Which biaxial strain in the (001) plane gives NaMgAs (P4/nmm) the in-plane stress we want?

Calculations with PBE, run in VASP, are used here to find the biaxial strain in the (001) plane that brings the in-plane stress of NaMgAs (P4/nmm) to -2.0 GPa within 0.2 GPa. The search is confined to -2.4, -1.2, +1.2 and +2.4 %, as these are the only settings at which runs can be made.

To begin with, a calculation at +2.4 % yields 1.5 GPa.

It is well established that more stretching needs more tensile stress. Given that the current value is too high, +1.2 % is the natural next choice, and it yields 0.8 GPa.

Going by a straight line through the last two runs, the target should be near -3.6 %. The nearest setting, -2.4 %, produces -1.9 GPa.

This run at -2.4 % gives -1.9 GPa, close enough to -2.0 GPa. The search took three runs.